Target: effective electron mass of 0.266 mₑ ± 0.040 mₑ among 12 crystals that contain oxygen. Candidates are calculated one by one with LDA in SIESTA 5.4.2. All geometries come from a prior relaxation with r2SCAN.

Earlier calculations give the band gap of each candidate:

```
candidate      structure  band gap (eV)
SrHfSi3O9          P-6c2            4.7
Al3InO6               Cm            3.1
Cs2GePbO4             C2            2.4
ZrHf3O8            P-42m            4.3
Mg6ZnO7           I4/mmm            3.0
ScAl4GaIn2O12         P1            2.3
Na3LiO2            Pn-3m            2.5
Zn4AlInO7       P6_3/mmc            1.4
Li2SnO3           Cmc2_1            2.2
CaHf2O5             Cmcm            4.7
Y2Hf2O7             C2/m            4.3
Zn4AlGaO7       P6_3/mmc            1.3
```

Among crystals that contain oxygen, a larger band gap has mostly gone with a larger effective electron mass in earlier results. The search uses this to pick candidates. Al3InO6 is calculated first and gives 0.350 mₑ. Too high. Na3LiO2, whose band gap is 2.5 eV, is smaller in band gap and gives 0.367 mₑ. Na3LiO2 does not follow the trend in band gap and moves away from the target. Proceeding with the remaining candidates. To bring the value down, ScAl4GaIn2O12 is chosen for its smaller band gap (2.3 eV). Result: 0.335 mₑ. To bring the value down, Li2SnO3 is chosen for its smaller band gap (2.2 eV). Result: 0.454 mₑ. The result for Li2SnO3 moved away from the target, against the rule of thumb. Band gap is not all that counts. The search continues. To bring the value down, Zn4AlInO7 is chosen for its smaller band gap (1.4 eV). Result: 0.236 mₑ. This crystal meets the target within the tolerance. The search stops here.